In this example, the biaxial strain in the (001) plane is sought at which the band gap of Al5AsP4 (I-4) reaches 1.19 eV, within 0.02 eV. The question is answered by calculations with PBEsol in Quantum ESPRESSO 7.5. Runs are restricted to a fixed set of settings, namely -3, -2, -1 and 0 %.

The first run is made at 0 %, and a value of 1.41 eV is obtained. The first run was made at an end of the range, and the value obtained was too high. Only the settings on one side therefore remain, so −2 % is tried next. It gives 1.24 eV. A straight line through the last two runs reaches the target at about −2.6 %. The nearest setting available is −3 %, where 1.15 eV is obtained. Settings −3 % and −2 % are neighbours, and their results enclose the target, 1.19 eV. Neither of them is close enough, so the search ends without a match. The best result, 1.15 eV, is given by −3 %. By linear interpolation, the target would be reached at about −2.6 %.